Which biaxial strain in the (0001) plane gives MoSi2 (P6_222) a mean nearest-neighbour distance of 2.543 Å, to within 0.001 Å? This is determined by calculations with PET-OMAD-S in UPET. The choice of setting is restricted to 0, +1.2, +2.4 and +3.6 %.

The first run, at +3.6 %, gives 2.528 Å.

Because the first run sat at the edge of the range and its value was too low, the search can only move in one direction. +2.4 % is next and yields 2.535 Å.

From the last two runs, a linear estimate gives roughly +1.0 %. The closest setting that can be used is +1.2 %. It yields 2.543 Å.

That meets the target of 2.543 Å. Search complete.